There are 14 crystals of space group Cm that contain arsenic. We need one with a mean nearest-neighbour distance of 2.40 Å within 0.02 Å. Each candidate is run separately with LDA in CP2K. For every candidate, the mean atomic mass is known in advance. It is given below.

```
candidate,mean atomic mass (u)
Zn3Al3SbAs2Se3,65.47
GaIn4BAs6,82.45
Al6AsP5,32.64
In3AsP2,80.22
Ga3InSb3As,95.52
Al5InAs2P4,43.62
GaIn4Sb2As3,99.73
B3AsP2,28.22
In2AsP,83.88
Al2In3As3N2,65.12
Al5Sb2As2P,55.92
AlGaInAs3,72.72
Ni2AsPSe6,69.71
Al3B3AsN5,21.53
```

Earlier results on crystals of space group Cm that contain arsenic are used here. In that group, the mean nearest-neighbour distance is mostly larger where the mean atomic mass is higher. Zn3Al3SbAs2Se3 is calculated first and gives 2.43 Å. The result is above target. We move to a lower mean atomic mass and pick Al5Sb2As2P (55.92 u). Result: 2.45 Å. The run on Al5Sb2As2P did not follow the mean atomic mass trend. The result moved away from the target. The search goes on. Since the result is too high, I moved to Al6AsP5, whose mean atomic mass is lower at 32.64 u. The result is 2.36 Å. A linear estimate puts the target at about 42.99 u in mean atomic mass. The nearest candidate left is Al5InAs2P4, with 43.62 u. Result: 2.38 Å. This is the crystal in question, and the search is done.